The task: find among 16 crystals that contain hafnium one whose maximum atomic spin moment is 1.18 μB, within 0.01 μB. I worked through the candidates one at a time with PBE+D3(BJ) in VASP 6.6.1.

For each candidate, the mean nearest-neighbour distance is known from earlier calculations. Here are the values.

```
candidate          mean nearest-neighbour distance (Å)
HfVSe4 (P2/m)                                   2.5493
Hf2VTe3Se3 (P3m1)                               2.6741
Hf3V2Te10 (P-3m1)                               2.7991
HfVS4 (P2/m)                                    2.4107
HfVS4 (P-3m1)                                   2.4492
ZrHf2VSe8 (P-3m1)                               2.6301
HfTaVTe6 (P3m1)                                 2.7820
Hf3V2Se8S2 (P3m1)                               2.5632
HfVSe4 (C2/m)                                   2.5514
HfVSe4 (P-3m1)                                  2.5800
ZrHfV2S8 (C2/m)                                 2.4123
HfTaVSe6 (P3m1)                                 2.5839
HfVPtSe6 (P3m1)                                 2.5621
HfVSe3S (Pm)                                    2.4799
HfVTe4 (P2/m)                                   2.7556
HfVTe2Se2 (Pm)                                  2.6164
```

In earlier results for crystals that contain hafnium, a larger mean nearest-neighbour distance is mostly paired with a larger maximum atomic spin moment. I used that pattern to decide which candidate to try.

1. The search opens with HfVTe2Se2, whose maximum atomic spin moment turns out to be 1.40 μB.
2. The result is above the target, so I picked HfVS4 (P2/m), whose mean nearest-neighbour distance is smaller at 2.4107 Å. It gives 1.05 μB.
3. A linear estimate points to a mean nearest-neighbour distance of roughly 2.4871 Å. Among the remaining crystals, HfVSe3S is closest at 2.4799 Å, and its result is 1.18 μB.

This crystal fits the target of 1.18 μB, and I stopped there after three runs.